Reaching a target mean nearest-neighbour distance in TiCo (CsCl type) by varying the biaxial strain in the (001) plane

The question: at which biaxial strain in the (001) plane does the mean nearest-neighbour distance of TiCo (CsCl type) reach 2.5373 Å, within 0.0020 Å? Calculations with PBEsol in VASP answer it. Runs are available only at -3, -1.5, 0, +1.5 and +3 %.

At 0 %, the first run yields 2.5423 Å.

At this point the value is too high. A known fact helps here: stretching a crystal usually moves its atoms apart. It points the search toward -1.5 %. The value for -1.5 % is 2.5339 Å. Consider the neighbours -1.5 % and 0 %. One result lies below 2.5373 Å, the other above. Both lie outside the tolerance. The closer of the two is -1.5 %, at 2.5339 Å. Drawing a straight line between them gives about -0.9 % for the target.